The task is to find, among 9 crystals that contain sulfur, one with a Young's modulus of 38.31 GPa ± 3.00 GPa. The candidates are calculated one after another with PET-OMat-S in UPET. Earlier calculations have already determined the mean nearest-neighbour distance of each candidate. These values are listed here.

```
candidate     structure  mean nearest-neighbour distance (Å)
Zn4TeSe2S            Pm                                 2.45
Zn3TeSeS           Imm2                                 2.48
Al2GaTe2S2           Pm                                 2.45
Zn6Te3Se2S           Pm                                 2.50
Hg5TeSe2S2        I-4m2                                 2.68
Zn2CdHgS4            P1                                 2.41
ZnBeS2            P-4m2                                 2.19
Mn3RuS8             R-3                                 2.27
In8Ge2Sb4SeS       Amm2                                 2.73
```

For crystals that contain sulfur, earlier results suggest that a larger mean nearest-neighbour distance usually comes with a lower Young's modulus, so the choice follows that trend.

The calculation for Zn6Te3Se2S, the first candidate, gives a Young's modulus of 63.19 GPa. A candidate with a larger mean nearest-neighbour distance should bring the value down. The next one is Hg5TeSe2S2, whose mean nearest-neighbour distance is 2.68 Å, and it gives 37.86 GPa. With a result this close to 38.31 GPa, this crystal is the one looked for, and the search is complete.